The aim is to determine at which share of Ti replaced by In the density of Ti2O3 (R-3c) reaches 6.366 g/cm³, within 0.100 g/cm³. This is addressed with calculations at the MACE-MPA-0 level in MACE. Calculations are available only at 0, 25, 50, 75 and 100 %.

A first calculation at 25 % yields 5.215 g/cm³. The value is lower than the target. To establish which way to proceed, a second calculation is performed at 0 %, which yields 4.520 g/cm³. A straight line through the two most recent results suggests the target near 66 %. The closest available setting is at 75 %, and there the value is 6.418 g/cm³. This satisfies the tolerance. The search therefore ends, having required three runs in total.